We search 9 crystals that contain tungsten for a formation energy of −0.37 eV/atom, within 0.05 eV/atom, calculating one candidate at a time with BEEF-vdW in VASP. The known mean atomic mass of the candidates is as follows.

```
candidate    structure  mean atomic mass (u)
PtRu2W            Amm2                 145.3
Ni4WMo3S16          C2                  50.8
TaPt2W5          P-4m2                 186.3
Ni4WMo3O16          C2                  40.1
Ni8W            I4/mmm                  72.6
WO2           fluorite                  71.9
HfWSi             Pnma                 130.1
Ni4WMo3Se16         C2                  82.1
TaWGe           P4/nmm                 145.8
```

The choice is guided by earlier results for crystals that contain tungsten, in which a higher mean atomic mass mostly coincides with a higher formation energy.

Starting with Ni8W, the result is −0.06 eV/atom. The value is too high, so we turn to Ni4WMo3S16, whose mean atomic mass is lower at 50.8 u. Its result is −0.34 eV/atom. This crystal meets the target of −0.37 eV/atom within the tolerance, and the search stops.